### Finding the right biaxial strain in the (0001) plane for the mean nearest-neighbour distance of GeC (P3m1)

At what biaxial strain in the (0001) plane does the mean nearest-neighbour distance of GeC (P3m1) reach 1.9572 Å, within 0.0030 Å? Calculations with SevenNet-l3i5+D3(BJ) in SevenNet 0.13.0 answer the question. The calculations could be run only at -4.5, -3, -1.5 and 0 %.

The search begins at 0 %, which gives 1.9770 Å. The result is too high. Basic physics says that stretching a crystal usually moves its atoms apart. This makes -3 % the sensible next setting. It returns 1.9382 Å. The last two runs define a straight line. It hits the target at roughly -1.5 %. At -1.5 %, the nearest setting, the value is 1.9569 Å. That is within the tolerance, so the search ends here.

The table that follows sums up the runs, from first to last.

```
strain (%)  mean nearest-neighbour distance (Å)
0                                        1.9770
-3                                       1.9382
-1.5                                     1.9569
```